Out of 16 crystals that contain selenium, we want the one with a band gap of 1.38 eV within 0.10 eV. The band gap comes from G0W0@r2SCAN calculations in VASP, done candidate by candidate. The atomic positions and cell shapes used here were obtained earlier with r2SCAN. The table below lists the mean atomic mass of each candidate, which is already known.

| candidate | structure | mean atomic mass (u) |
|---|---|---|
| LiGaSe2 | I-42d | 59 |
| Cd2PbSe3 | P3m1 | 111 |
| ZnSe | wurtzite | 72 |
| Ag3PSe4 | Pmn2_1 | 84 |
| HgCdSe2 | Cm | 118 |
| Zn2AlAgSe2S2 | Fmm2 | 61 |
| TlCu2BSe4 | I-4 | 82 |
| PtSnSe4 | Imma | 105 |
| BeCd3Se4 | P-43m | 83 |
| Ag2Se | Cmcm | 98 |
| BaYSe2F | P4/mmm | 81 |
| Ga2SiSe | I-42d | 62 |
| BeCu2GeSe4 | I-4 | 66 |
| Mg2TeSe | P4/mmm | 64 |
| PbSe2 | Pbcn | 122 |
| BeSe | zinc blende | 44 |

Among crystals that contain selenium, a higher mean atomic mass mostly goes with a smaller band gap, according to earlier results. This tells us where to look first.

For Ga2SiSe, the first candidate, the band gap is 1.86 eV.

That is too high, so next we take a crystal with a higher mean atomic mass: ZnSe, whose mean atomic mass is 72 u. It gives 2.63 eV.

With ZnSe we went further from the target instead of closer. The mean atomic mass clearly does not decide everything, but we continue. To bring the value down we choose a higher mean atomic mass: Ag2Se has 98 u and gives 1.18 eV.

To bring the value up we choose a lower mean atomic mass: Ag3PSe4 has 84 u and gives 1.38 eV.

This is within the tolerance, so the search ends with this crystal after four runs.